The question: which of 9 crystals of space group P-3m1 has a formation energy of -3.34 eV/atom, within 0.10 eV/atom? We calculate the formation energy with MACE-MPA-0 in MACE 0.3.16, one candidate at a time. The table below gives the mean atomic mass of each candidate, which is known beforehand.

```
candidate   mean atomic mass (u)
ZrHf5C2N4                  88.64
CdSnPb4Te6                152.13
LuScO3                     53.58
Mg2HgO3                    49.53
CuPtS2                     80.69
Al3GaCu4O8                 33.30
ScTlCu2O4                  55.05
BaSr2Zr3O9                 48.68
SiSn                       73.40
```

Among crystals of space group P-3m1, a higher mean atomic mass mostly goes with a higher formation energy, according to earlier results. That helps us pick the next candidate.

Our first calculation, for ScTlCu2O4, gives -1.60 eV/atom. Since the result is above the target, we pick BaSr2Zr3O9, with a lower mean atomic mass of 48.68 u. Result: -3.36 eV/atom. That matches -3.34 eV/atom within the tolerance, so this crystal is our answer.